## Which of the crystals that contain oxygen has the wanted density

The goal is to find, among 13 crystals that contain oxygen, a crystal whose density is 4.83 g/cm³ to within 0.07 g/cm³. The density was computed with rigid-ion Morse in LAMMPS, candidate by candidate. For each candidate, the mean atomic mass is already available:

```
candidate   structure  mean atomic mass (u)
MgZnO2          P-3m1                 30.42
Al4GeO8          C2/m                 23.73
Li2ZnGeO4        C2/m                 26.99
LiScO2       P4_12_12                 20.97
Mg2ZrO4          Imma                 29.12
CaZnO2           C2/m                 34.36
Si6GeSnO16       C2/m                 25.66
MgSnO3            R-3                 38.20
Zn2SiO4          Pbam                 31.83
BaTi2SnO7        Imma                 42.16
Zr3SnO8         I-42m                 43.36
Ti2GeSnO8         P-1                 34.59
Mg3Zn2O5       I4/mmm                 28.37
```

Among crystals that contain oxygen, the earlier data show mean atomic mass and density mostly rising together: a higher mean atomic mass usually means a higher density. The choice of candidates follows that. Starting with MgZnO2, the calculated density is 5.44 g/cm³. Too high. Moving to a lower mean atomic mass, the next candidate is Li2ZnGeO4 (26.99 u), which gives 5.11 g/cm³. The linear estimate from the last two results is a mean atomic mass of about 24.08 u. Al4GeO8 comes closest among those left, with 23.73 u, and gives 4.12 g/cm³. Going by a straight line through the last two results, the target sits at roughly 26.07 u in mean atomic mass. Next is Si6GeSnO16 (25.66 u), the closest match left, at 4.79 g/cm³. This crystal fits 4.83 g/cm³, which means the search is over after four runs.